## Lattice parameter a of TaNbC2 (R-3m) as a function of pressure

This section determines the pressure at which TaNbC2 (R-3m) has a lattice parameter a of 3.1414 Å, within 0.0009 Å, using AM05 in VASP. For this search, the permitted settings are 0, 1.5, 3 and 6 GPa and no others.

The first run, at 0 GPa, gives 3.1465 Å. It is known that pressure usually shortens the lattice parameters. As the current value is too high, the next setting is 3 GPa, and it gives 3.1371 Å. Drawing a straight line through the last two results puts the target near 1.6 GPa, so the next run is at 1.5 GPa. It gives 3.1416 Å. This lies within the tolerance, and the search ends here.

In the table that follows, each run is given in the order in which it was performed.

```
pressure (GPa)   a (Å)
0               3.1465
3               3.1371
1.5             3.1416
```